It was to be found at which pressure the shear modulus of LiI (rock salt) comes to 16 GPa, within 1 GPa. For this, calculations were run with PBE in Quantum ESPRESSO 7.5. Calculations are restricted to the settings 0, 1.5, 3 and 6 GPa, and no others can be run.

At 0 GPa, the first run gave 12 GPa.

Since the first run already used an extreme setting and its value came out too low, the search could only continue in one direction. The next run was made at 1.5 GPa, which gave 16 GPa. The tolerance is met by this value, so the search was concluded.